At which biaxial strain in the (111) plane does the density of ZnCuRh4O8 (F-43m) reach 6.986 g/cm³, within 0.020 g/cm³? I answer this with PBE calculations in CP2K 2026.2. Keep in mind that the calculations cover just -3.6, -2.4, -1.2 and 0 %. Values in between were not computed.

I start at 0 % and get 6.880 g/cm³. The value so far is too low. Since stretching a crystal usually lowers its density, I know which side to search on, and I try -2.4 % next. It gives 7.034 g/cm³. A straight line through the last two runs reaches the target at about -1.7 %. The nearest setting available is -1.2 %, and it gives 6.956 g/cm³. The target of 6.986 g/cm³ falls between the results of the neighbouring settings -2.4 % and -1.2 %, and neither lies within the tolerance. So I end without a match and note -1.2 % as the closest, with 6.956 g/cm³. Drawing a straight line between the two results, I estimate about -1.7 %.